Adjusting share of Br replaced by I to reach a target formation energy in Cs2AgBiBr6 (Fm-3m)

At which share of Br replaced by I does the formation energy of Cs2AgBiBr6 (Fm-3m) reach −1.2635 eV/atom, within 0.0100 eV/atom? We answer this with calculations using PBEsol in VASP. Only the following settings can be used in a run: 0, 16.7, 66.7, 83.3 and 100 %.

We start at 83.3 %. The result is −1.0749 eV/atom. The value is above the target. With only one run we cannot tell which way to move, so we try 100 %. The result is −1.0423 eV/atom. The last step went the wrong way. The next run is on the other side, at 66.7 %. It gives −1.1106 eV/atom. The result moved toward the target but did not reach it. So we go further, to 16.7 %, and get −1.2198 eV/atom. Continuing in the same direction, we run at 0 %. The result is −1.2612 eV/atom. This is within the tolerance, so the search ends.